This exercise looks for an ionisation energy of 5.72 eV, within 0.10 eV, among 16 films with (010) faces that contain nitrogen. Candidates are run one after the other with PBEsol in VASP 6.6.1.

For each candidate the mean nearest-neighbour distance is already known from previous calculations, as shown below.

```
candidate       crystal structure                    film  mean nearest-neighbour distance (Å)
Ga3AlN4(010)                   Cm                   4.7 Å                                 1.85
CaMgC2N4(010)                C2/m                   3.4 Å                                 1.46
Sc4AlInN6(010)               C2/m                   9.4 Å                                 2.07
ScAlN2(010)                    Cm                  10.2 Å                                 1.91
AlB3PN3(010)                   Cm                   5.6 Å                                 1.55
Al2AsN(010)                    Cm                   7.1 Å                                 1.99
MgSiN2(010)                Pna2_1                  16.2 Å                                 1.81
Sc3AlN4(010)                 C2/m                   7.7 Å                                 2.04
AlB3P2N2(010)                  Cm                   7.6 Å                                 1.67
YAl2InN4(010)                   –  12 Å, Y at the surface                                 1.96
GeSn2N4(010)               P2_1/m                   6.6 Å                                 1.89
ScAlGaN3(010)                Imm2                   8.7 Å                                 2.07
ZnSiN2(010)                Pna2_1                   9.4 Å                                 1.78
GaIn3N4(010)                   Cm                   5.2 Å                                 2.00
Mg2Be4P3N(010)                 Cm                   7.0 Å                                 1.99
AlGaInN3(010)                  Cm                   9.8 Å                                 1.91
```

Earlier results for films with (010) faces that contain nitrogen suggest a rule. Those with a larger mean nearest-neighbour distance mostly show a lower ionisation energy, and this steers the choice.

First we calculate AlB3P2N2(010): the ionisation energy is 4.85 eV.

We need a higher value and therefore a smaller mean nearest-neighbour distance. The next candidate, CaMgC2N4(010) (1.46 Å), yields 5.73 eV.

This crystal is the one that was looked for, and the search ends.